The aim is to find the thickness of a film with (110) faces that brings the ionisation energy of AlP (zinc blende) to 5.769 eV within 0.020 eV. We calculate this with PBEsol in ABINIT. We compute this quantity only at 3.9, 7.7, 11.6 and 15.5 Å.

A first calculation at 15.5 Å gives 5.722 eV. The search starts at one end of the range, where the value turns out too low. The remaining settings all lie on one side, and the run with 11.6 Å returns 5.731 eV.

We continue in the same direction to 3.9 Å, because the last step did not go far enough, and obtain 6.047 eV. We place the next run at 7.7 Å, between 3.9 Å and 11.6 Å, whose results bracket the target, and obtain 5.779 eV. This run satisfies the tolerance and completes the search.